Which of 11 films with (100) faces has an ionisation energy of 6.045 eV within 0.050 eV? To answer this, candidates were calculated one after another using HSE06 as implemented in the unnamed code. The band gap of each candidate, as known from earlier calculations, is listed in the table below.

```
candidate        crystal structure    film  band gap (eV)
Cu2SiS3(100)                Cmc2_1   5.4 Å            2.7
Sn2Te5(100)                   C2/m  17.5 Å            1.2
ZnGeO3(100)                   Pnma   7.6 Å            3.2
Cd4HgTe4Se(100)               Imm2   4.5 Å            2.5
Ca2PtO4(100)                  Pbam   5.7 Å            1.4
TaZn2N3(100)                Cmc2_1  14.6 Å            3.5
ZnAlNO(100)                 Pca2_1   5.5 Å            3.3
Cd3Hg2SeS4(100)              I-4m2   6.3 Å            1.8
Zn2GaNO2(100)               Cmc2_1   4.8 Å            3.0
InAg2BS4(100)                  I-4   5.5 Å            2.1
Zn4CdTe4Se(100)               Imm2   4.3 Å            3.1
```

For films with (100) faces, earlier calculations indicate that the ionisation energy is mostly higher where the band gap is larger. This relation informed the order in which candidates were examined. The calculation for TaZn2N3(100), the first candidate, gives 6.180 eV. This is too high, so a crystal with a smaller band gap was chosen next: ZnAlNO(100), with a band gap of 3.3 eV. It gives 6.030 eV. This crystal is therefore the one sought, and the search ends here.